The question is at which share of In replaced by Al the lattice parameter c of In2PN (Pmc2_1) reaches 6.035 Å, within 0.030 Å. I answered it with calculations using PBE in VASP. The available runs are at 0, 25, 62.5, 87.5 and 100 %, and computing at any other setting was not possible.

At 25 %, the first calculation comes out at 6.256 Å. To see which way to go from a value that is too high, a second run at 87.5 % is needed. It gives 5.786 Å. A straight line through the last two runs reaches the target at about 54 %. The nearest available setting is 62.5 %, which gives 6.047 Å. Done: 62.5 % gives 6.047 Å, close enough to 6.035 Å, after three runs.

For reference, this table lists every run from the steps above, in order.

| share replaced (%) | c (Å) |
|---|---|
| 25 | 6.256 |
| 87.5 | 5.786 |
| 62.5 | 6.047 |